A substitution energy of 0.8 eV, within 0.1 eV, is the target for a search among 9 antimony-doped crystals that contain oxygen. Each candidate is calculated in turn with SevenNet-l3i5+D3(BJ) in SevenNet. The table below lists the change in volume per atom of each candidate, taken from earlier calculations.

| candidate | crystal structure | defect | change in volume (%) |
|---|---|---|---|
| Be4TeO7 | F-43m | Sb-doped, cell of 48 atoms | 4.65 |
| Ba2ZrSnO6 | P4/mmm | Sb-doped, cell of 40 atoms | 0.15 |
| Zn4GeSnO8 | F-43m | Sb-doped, cell of 28 atoms | 5.53 |
| TaBiO4 | P-1 | Sb-doped, cell of 24 atoms | −0.02 |
| ZrHfGe2O8 | I-4m2 | Sb-doped, cell of 36 atoms | 2.16 |
| MgCdSn2O6 | R3 | Sb-doped, cell of 40 atoms | 0.32 |
| Si2GeSnO8 | Cmmm | Sb-doped, cell of 48 atoms | 1.71 |
| GeSn3O8 | Immm | Sb-doped, cell of 24 atoms | 1.51 |
| Sr2HfSnO6 | I4/m | Sb-doped, cell of 40 atoms | 0.10 |

Earlier results for antimony-doped crystals that contain oxygen show that those with a larger change in volume per atom mostly have a higher substitution energy. For antimony-doped crystals that contain oxygen, this is used to guide the choice.

The substitution energy of Sb-doped TaBiO4, taken first, comes out as 0.4 eV.

With the result too low, Sb-doped MgCdSn2O6 is calculated next, as its change in volume per atom of 0.32 % is larger. The value obtained is 1.2 eV.

A straight line through the last two results puts the target at a change in volume per atom of about 0.15 %. Of the remaining candidates, Sb-doped Ba2ZrSnO6 comes nearest (0.15 %) and gives 0.8 eV.

This result is close enough to 0.8 eV, and the crystal is taken as the one sought. In total, three runs were made.